**Finding the pressure at which CaSiO3 (cubic perovskite) reaches a chosen minimum direct gap**

For CaSiO3 (cubic perovskite), the question is what pressure gives a minimum direct gap of 6.28 eV, within 0.03 eV. Runs at different settings were calculated in VASP with r2SCAN. It should be kept in mind that runs are possible only at 0, 3, 6 and 9 GPa.

The first run, at 0 GPa, gives 5.88 eV. Since the first result was too low and it came from the setting at the very end of the range, the search had to move in the only direction left. This led to 3 GPa, which gave 6.08 eV. From the last two runs, a straight line would reach the target near 6.0 GPa. Since the nearest available setting is 6 GPa, the next run uses it and gives 6.27 eV. This meets the target of 6.28 eV within the tolerance, and the search ends.